I ran LDA in VASP to find the biaxial strain in the (10-10) plane at which MoSiC2 (P3m1) reaches a volume per atom of 11.47 Å³. The tolerance was 0.02 Å³. At the moment the only settings I can compute are 0, +0.8, +1.6 and +2.4 %.

At 0 %, the first result is 11.22 Å³. The current value is too low. The relevant fact here is that stretching a crystal usually gives it more volume. Following it, the next setting is +1.6 %. That run gives 11.42 Å³. The last step helped, but not enough. +2.4 %, further along, gives 11.54 Å³. The target of 11.47 Å³ lies between the results for +1.6 % and +2.4 %. These two are neighbouring settings. Neither result is within the tolerance. The closer one is +1.6 %, with 11.42 Å³. A straight line between the two results would reach the target at about +1.93 %.

This table gives each run in the order I made it.

```
strain (%)  volume per atom (Å³)
0                          11.22
1.6                        11.42
2.4                        11.54
```